At which pressure does the Fermi velocity of FeCo2Ge (Heusler) come to 2.366 ×10⁵ m/s, within 0.008 ×10⁵ m/s? Calculations with LDA in Quantum ESPRESSO 7.5 answer this. The structures used here come from an earlier relaxation with PBE. Runs are available only at the following settings: 0, 2.5, 5, 7.5 and 10 GPa.

At 0 GPa, the starting point, the result is 2.496 ×10⁵ m/s. A first run at the edge of the range gave too high a value. There is nothing further out to try, so the search moves inward to 2.5 GPa, which yields 2.444 ×10⁵ m/s. Going the same way a bit further, the run at 7.5 GPa gives 2.363 ×10⁵ m/s. That is within the tolerance, so the search ends here.